## Which of the crystals of space group Fm-3m has the wanted formation energy?

We want to find, among 11 crystals of space group Fm-3m, a crystal with a formation energy of −1.6781 eV/atom, allowing 0.1000 eV/atom either way. The formation energy is calculated one candidate after another with PBE in VASP 6.6.1.

The mean nearest-neighbour distance of every candidate is already known from earlier calculations, and the values are collected in the following table.

| candidate | mean nearest-neighbour distance (Å) |
|---|---|
| FeNi7 | 2.4961 |
| KTl2MoF6 | 2.3512 |
| SrTi2SnO6 | 2.1355 |
| AlCu3 | 2.5373 |
| Rb2CdHgF6 | 2.4483 |
| Fe3Sn | 2.6055 |
| Cs3AlF6 | 2.2529 |
| TaNb3 | 2.8672 |
| Li6CuCl8 | 2.5167 |
| Zr8CN7 | 2.2980 |
| TaFePb2O6 | 2.1757 |

For crystals of space group Fm-3m, earlier results indicate that mean nearest-neighbour distance and formation energy mostly rise together: those with a larger mean nearest-neighbour distance tend to have a higher formation energy. We let this steer the search.

1. We start with Cs3AlF6, for which the calculation gives −3.1360 eV/atom.
2. The value lies below the target, so the next candidate should have a larger mean nearest-neighbour distance. We take Li6CuCl8, with 2.5167 Å, and obtain −1.5644 eV/atom.
3. Joining the last two results by a straight line, we expect the target near a mean nearest-neighbour distance of 2.4976 Å. The closest remaining candidate is FeNi7, at 2.4961 Å, which yields −0.0341 eV/atom.
4. This time the rule of thumb fails: FeNi7 lies further from the target than before, so the mean nearest-neighbour distance cannot be all that counts. The search continues. We are above the target and therefore move to a smaller mean nearest-neighbour distance. For Zr8CN7, at 2.2980 Å, we find −1.6764 eV/atom.

The result meets the condition, so this is the crystal sought, found after four runs.